We have 9 sheets that contain selenium and want the one whose electron affinity is 4.116 eV, within 0.040 eV. Each candidate gets its own PBE+D3(BJ) calculation in the unnamed plane-wave code, one after another. Each candidate's band gap is already known from earlier calculations, and the table below lists them:

```
candidate          form  band gap (eV)
PtSnSe4        3 layers           0.38
WMoSe4         5 layers           0.88
GeSn2Se6       2 layers           0.35
Zr3HfSe8       3 layers           0.25
Sb4Se3S3       3 layers           0.24
In2Se3         2 layers           0.86
Hf2Se3S        2 layers           0.49
ZrHf2Se6       2 layers           0.35
TiPtSnSe6  single layer           0.48
```

For sheets that contain selenium, earlier results show that the band gap and the electron affinity mostly move in opposite directions, with a larger band gap going along with a smaller electron affinity, and that guides the search.

1. The first calculation is for PtSnSe4, and the result is 4.906 eV.
2. The value lies above the target. A crystal with a larger band gap should help, so WMoSe4 (0.88 eV) is next, giving 3.981 eV.
3. The linear estimate from the last two results is a band gap of about 0.81 eV. Of those left, In2Se3 is nearest, with 0.86 eV, and it comes out at 4.550 eV.

If you put the results up on the board next to the rule that guided the search, they say the band gap of the crystal we are looking for ought to lie between 0.86 eV and 0.88 eV. When we check the candidates we have not tried yet, though, none of them lands in that range. The nearest result was 3.981 eV, which came from WMoSe4.